Finding the pressure that gives AlP (zinc blende) a target lattice parameter a

At what pressure does the lattice parameter a of AlP (zinc blende) come to 5.462 Å, within 0.003 Å? To find out, we ran r2SCAN calculations in GPAW at several settings. Runs are only possible at the following settings: 0, 1, 2 and 3 GPa.

The first run, at 2 GPa, gives 5.443 Å. Our current value is too low. Physics points the way here: pressure usually shortens the lattice parameters. Following that, we moved to 1 GPa and obtained 5.462 Å. That is close enough to the target of 5.462 Å, and no further runs are needed.